Biaxial strain in the (001) plane required for a target volume per atom in ZnCd2Te2S (Imm2)

At which biaxial strain in the (001) plane does the volume per atom of ZnCd2Te2S (Imm2) reach 29.41 Å³, within 0.04 Å³? This is answered with PET-OMat-S+D3(BJ) calculations in UPET. Runs are available only at -2, -1, 0, +1 and +2 %.

At 0 % the result is 29.06 Å³.

Stretching a crystal usually gives it more volume. With the value too low, the next run uses +2 % and gives 29.39 Å³. This is within tolerance. The search ends.